### Search for a band gap target among crystals of space group I-4m2

Which of the 13 crystals of space group I-4m2 has a band gap of 1.05 eV, to within 0.20 eV? Calculations with HSE03 in VASP answer this, taking one candidate at a time. All calculations use structures previously relaxed with PBEsol. For every candidate the mean atomic mass is available in advance:

```
candidate   mean atomic mass (u)
ZrHfSi2O8                     38
Ga2InSb3                     103
Hf2TiSiO8                     47
GaIn4As4P                     86
MgHg2SeS2                     95
Mg2CdS3                       43
Ga2InAs3                      80
Ga2InB2P5                     43
AlIn2Sb2N                     86
Cd2HgTe2Se                   127
ZrTiO4                        34
ZrTiSe4                       76
Ga2InP3                       58
```

Rule from earlier results, limited to crystals of space group I-4m2: a higher mean atomic mass mostly goes with a smaller band gap. This rule guides the choice.

The first run, on Hf2TiSiO8, yields 5.27 eV. The value is above the target, which calls for a higher mean atomic mass. Ga2InSb3, at 103 u, gives 0.45 eV. A linear estimate gives about 96 u for the mean atomic mass required. Among the candidates not yet calculated, MgHg2SeS2 is closest at 95 u. Its result is 0.96 eV. This is the crystal sought. The search is complete after three runs.